Looking for a crystal with a chosen lattice parameter a among crystals with the Heusler structure

I tried to identify which of 14 crystals with the Heusler structure has a lattice parameter a matching 5.870 Å within 0.100 Å. For this I ran AM05 calculations in SIESTA, one candidate at a time. The candidates and their known mean atomic mass are given in the following table.

\begin{tabular}{lr}
\hline
candidate & mean atomic mass (u) \\
\hline
CaCdAu2 & 136.61 \\
TiZn2Pd & 71.26 \\
Al2NiAg & 55.13 \\
Cu2AgGe & 76.90 \\
LiCu2Ge & 51.67 \\
CsK2Bi & 105.02 \\
CuPd2Sn & 98.77 \\
YCdAu2 & 148.81 \\
CsK2Sb & 83.22 \\
Ni2CuSn & 74.91 \\
ZrInCu2 & 83.28 \\
NbAlRu2 & 80.51 \\
Ti2RuMo & 73.19 \\
MnInNi2 & 71.79 \\
\hline
\end{tabular}

For crystals with the Heusler structure, earlier results suggest that the lattice parameter a is mostly larger when the mean atomic mass is higher. I used this rule to pick candidates.

I started with MnInNi2, which gave 5.979 Å. Since the result was above the target, I moved to a lower mean atomic mass and tried TiZn2Pd (71.26 u), which gave 6.048 Å. The result for TiZn2Pd moved away from the target, against the rule of thumb, so the mean atomic mass is clearly not all that matters. I continued the search anyway. To bring the result down, I went to Al2NiAg, which has a lower mean atomic mass (55.13 u). Its result was 6.039 Å. Because the result was too high, I looked for a lower mean atomic mass and chose LiCu2Ge at 51.67 u. I got 5.805 Å. This crystal is the one I was looking for, so the search ended there.